# Screening of crystals that contain lead with respect to band gap

Which of 11 crystals that contain lead has a band gap of 1.297 eV, within 0.090 eV, was determined by calculating the band gap of the candidates one by one with AM05 in VASP 6.6.1.

The following table gives the known mean atomic mass for each candidate.

\begin{tabular}{lr}
\hline
candidate & mean atomic mass (u) \\
\hline
SnPbSe2 (R-3m) & 120.96 \\
SiPbAs2 (I-42d) & 96.28 \\
ScPb2BiO6 (Fm-3m) & 76.43 \\
CaTi2PbO6 (I-42m) & 43.90 \\
Fe2CoPb (F-43m) & 94.46 \\
Rh3Pb2Se2 (R-3m) & 125.87 \\
Rb2PbO3 (Cmcm) & 71.02 \\
HfPbSO2 (P4/mmm) & 89.95 \\
NbGaPb2O6 (Amm2) & 67.30 \\
SnPb3S4 (C2/m) & 108.57 \\
TiSnPb2O6 (Amm2) & 67.70 \\
\hline
\end{tabular}

The choice of the next candidate was based on earlier results for crystals that contain lead, according to which a higher mean atomic mass is mostly accompanied by a smaller band gap.

The calculation for CaTi2PbO6, chosen as the first candidate, yielded 1.854 eV. The value being above the target, the next candidate was NbGaPb2O6, which has a higher mean atomic mass (67.30 u). It gave 2.143 eV. Contrary to expectation, the value obtained for NbGaPb2O6 lies further from the target, showing that the mean atomic mass alone does not govern the outcome. The search was continued. As the value was too high, HfPbSO2 was taken next because of its higher mean atomic mass of 89.95 u. A value of 1.373 eV was obtained. Agreement within the tolerance was thereby obtained, and the search among the crystals was ended after three runs.